For Zn2TeSe (P3m1), we look for the biaxial strain in the (11-20) plane that brings the density to 5.16 g/cm³, allowing a tolerance of 0.01 g/cm³. Each run is a calculation with PET-OMat-S in UPET. The calculations are limited to a fixed set of settings, namely -0.75, 0, +0.75 and +1.5 %, and no values in between are available.

We begin at 0 % and obtain 5.26 g/cm³. The value so far is too high. Since stretching a crystal usually lowers its density, the next setting should lie on the side this indicates, and so we take +1.5 %, which gives 5.16 g/cm³. This result is within the tolerance, so the search is finished.